## Finding the thickness of a film with (110) faces that sets the minimum direct gap of MgO (rock salt)

At which thickness of a film with (110) faces does the minimum direct gap of MgO (rock salt) reach 4.263 eV, within 0.007 eV? Calculations with PBE0@PBE in GPAW answer this. The structures used here were relaxed with PBE before these calculations were made. Only the values 6, 9, 12 and 15 Å can be sampled in the calculations.

The search begins at 12 Å, which gives 4.374 eV. The value is too high. A second run, at 6 Å, is needed to see which way to go. It gives 4.263 eV. This result lies close enough to the target of 4.263 eV. The search stops after two runs.